### Which value of the biaxial strain in the (10-10) plane gives Cd3SeS2 (P-3m1) the wanted density

This section finds the biaxial strain in the (10-10) plane that gives Cd3SeS2 (P-3m1) a density of 6.44 g/cm³, within 0.01 g/cm³. All runs used PBEsol as implemented in Quantum ESPRESSO. Only 0, +0.5, +1 and +1.5 % are available as settings for the runs.

At +1.5 %, the result is 6.35 g/cm³. It is known that stretching a crystal usually lowers its density. The result so far was too low, so the next setting was +1 %. This gave 6.38 g/cm³.

A straight line through the last two runs reaches the target at about 0.00 %. The nearest available setting is 0 %, which gives 6.45 g/cm³. The search stops here, since the result matches 6.44 g/cm³ within the tolerance.